The biaxial strain in the (010) plane is varied until the volume per atom of WSnO5 (Amm2) equals 14.48 Å³ to within 0.04 Å³. Each run is a calculation with MACE-MPA-0 in MACE. Calculations are available only at the following settings: -2, -1, 0, +1 and +2 %.

An initial calculation at −1 % yields 14.29 Å³. The present value is too low. As stretching a crystal usually gives it more volume, the appropriate next setting is 0 %. The calculation at this setting gives 14.49 Å³. This value agrees with the target of 14.48 Å³ within the tolerance, so no further run is required.